## The electron affinity of WMoTe4 (single layer) as a function of biaxial strain in its plane

I sought the biaxial strain in its plane at which the electron affinity of WMoTe4 (single layer) comes to 3.88 eV with a tolerance of 0.02 eV, running PBE calculations in GPAW at several settings. Calculations are available only at the following settings: -1.6, -0.8, 0, +0.8 and +1.6 %.

The run at 0 %, with which I began, gives 3.72 eV. This is too low. Since one run does not tell me in which direction to move, I made a second run at +1.6 %, which gives 3.92 eV. Since the target is bracketed by the runs at 0 % and +1.6 %, the next run was at +0.8 %, between the two. The result is 3.82 eV. The closest I can get is +1.6 %, which gives 3.92 eV. The target of 3.88 eV lies between the results for +0.8 % and +1.6 %, neighbouring settings with no other available setting between them, and neither is within the tolerance. Joining the two results by a straight line, I find the target at about +1.28 %.